### Finding the pressure that gives BaCaZr2O6 (P4/mmm) a chosen band gap

At which pressure does the band gap of BaCaZr2O6 (P4/mmm) equal 3.273 eV, within 0.004 eV? Calculations with PBE in VASP settle it. The search is limited to 0, 2, 4 and 8 GPa. Runs cannot be made at any other setting.

The opening run uses 0 GPa. It yields 3.227 eV. The first run used the setting at one end of the range. Its value was too low. Only settings on one side remain. The next run uses 2 GPa. It gives 3.252 eV. A straight line through the last two runs reaches the target at about 3.7 GPa. The nearest available setting is 4 GPa. It gives 3.275 eV. That is close enough to 3.273 eV. No further runs are needed.